Searching among films with (11-20) faces that contain arsenic for a prescribed ionisation energy

The question is which of 10 films with (11-20) faces that contain arsenic has an ionisation energy of 4.146 eV, to within 0.040 eV. The ionisation energy is calculated for one candidate at a time with VASP 6.6.1 at the PBE level.

The mean nearest-neighbour distance of every candidate is already known from previous calculations. The values are as follows.

```
candidate           crystal structure   film  mean nearest-neighbour distance (Å)
GaInAsN(11-20)                   P3m1  7.6 Å                               2.0972
AlGaInAs3(11-20)                 P3m1  6.2 Å                               2.5038
LuYBiAs(11-20)                    R3m  6.3 Å                               2.9024
Ga5SbAs4(11-20)                   R3m  8.3 Å                               2.4949
Ga2In3As4P(11-20)                 R3m  6.3 Å                               2.5254
AlGa2InAs4(11-20)                 R3m  4.1 Å                               2.4548
Al2SbAs(11-20)                    R3m  6.3 Å                               2.5255
CeAg2As2(11-20)                 P-3m1  4.4 Å                               2.6678
Al4GaSb2As3(11-20)                R3m  8.4 Å                               2.5096
Al4GaSbAs4(11-20)                 R3m  6.2 Å                               2.4925
```

The choice is guided by earlier results for films with (11-20) faces that contain arsenic, in which the ionisation energy is mostly lower where the mean nearest-neighbour distance is larger. The calculation for Ga2In3As4P(11-20), the first candidate, yields 5.007 eV. The value lies above the target, and LuYBiAs(11-20), whose mean nearest-neighbour distance of 2.9024 Å is larger, is tried next. The result is 3.913 eV. This is too low, so a crystal with a smaller mean nearest-neighbour distance is taken next: CeAg2As2(11-20), whose mean nearest-neighbour distance is 2.6678 Å. It gives 4.154 eV. This crystal therefore meets the requirement, and the search is complete.